At which strain along [0001] under uniaxial stress does the transverse strain of Ta3Nb2VN6 (P-6) come to -0.209 %, within 0.020 %? The question was answered with PBEsol calculations carried out in SIESTA. Runs are available at -1, -0.5, +0.5 and +1 % and at no other settings, which means the setting in question can only be one of these.

The first run, at -1 %, gives 0.202 %. It is known that a crystal that is stretched in one direction usually shrinks across it. With the current value too high, this pointed the search toward -0.5 %, and the run there gave 0.100 %. A straight line through the last two runs reaches the target at about +1.01 %, so the nearest available setting, +1 %, is taken next and gives -0.199 %. The result is within the tolerance of the target, which concludes the search.

The table below lists every run described above, in the order in which it was carried out.

| strain (%) | transverse strain (%) |
|---|---|
| -1 | 0.202 |
| -0.5 | 0.100 |
| 1 | -0.199 |